### Searching among films with (11-20) faces for a wanted surface energy

Which of 11 films with (11-20) faces has a surface energy of 0.71 J/m², within 0.06 J/m²? To find out, I calculated the surface energy for one candidate at a time. I used PET-OMAD-S in UPET 0.3.1.

Earlier calculations give the mean nearest-neighbour distance for every candidate. We collect them in the following table.

| candidate | crystal structure | film | mean nearest-neighbour distance (Å) |
|---|---|---|---|
| TaWN2(11-20) | P-6m2 | 8.7 Å | 2.107 |
| GeSn2Te2Se(11-20) | P3m1 | 6.4 Å | 2.738 |
| In3As2P(11-20) | P3m1 | 8.5 Å | 2.576 |
| LiO(11-20) | P6_3/mmc | 6.3 Å | 1.718 |
| BaCuP(11-20) | P6_3/mmc | 4.2 Å | 2.482 |
| In3Sb2P(11-20) | P3m1 | 4.5 Å | 2.646 |
| Zn4CdSeS4(11-20) | R3m | 7.9 Å | 2.306 |
| Ta2CN(11-20) | P3m1 | 4.8 Å | 2.001 |
| CdPbTe2(11-20) | R-3m | 4.4 Å | 2.843 |
| CdPbSe2(11-20) | R-3m | 8.3 Å | 2.680 |
| AlGaSbP(11-20) | R3m | 6.3 Å | 2.424 |

The choice of candidate follows earlier results. For films with (11-20) faces, the surface energy mostly falls as the mean nearest-neighbour distance rises.

The search begins with LiO(11-20). Its surface energy is 0.95 J/m².

This is too high. The next choice is Ta2CN(11-20), which has a larger mean nearest-neighbour distance of 2.001 Å. Its result is 1.75 J/m².

Against the rule of thumb, Ta2CN(11-20) moved the result away from the target. This shows that the mean nearest-neighbour distance is not all that counts. The search is not finished yet. Since the value is too high, the search moves to a larger mean nearest-neighbour distance. The next candidate is BaCuP(11-20), with 2.482 Å. It gives 0.69 J/m².

The target of 0.71 J/m² is met within the tolerance. The search over crystals took three runs.